We ask at which pressure the band gap of GeBi3SbTe7 (P3m1) reaches 0.296 eV, within 0.006 eV, and answer this with calculations using LDA in GPAW 26.7.0. A prior relaxation with rev-vdW-DF2 supplies the crystal structures for these calculations. We restrict the runs to 0, 1, 2 and 4 GPa, and no intermediate settings are computed.

A first run at 0 GPa returns 0.346 eV. With the first run at the edge of the range and its value too high, every remaining candidate lies on one side. The search turns to 2 GPa and obtains 0.273 eV. A straight line through the last two runs reaches the target at about 1.4 GPa. The nearest available setting is 1 GPa, and it gives 0.298 eV. This is within the tolerance of the target value, so the search ends.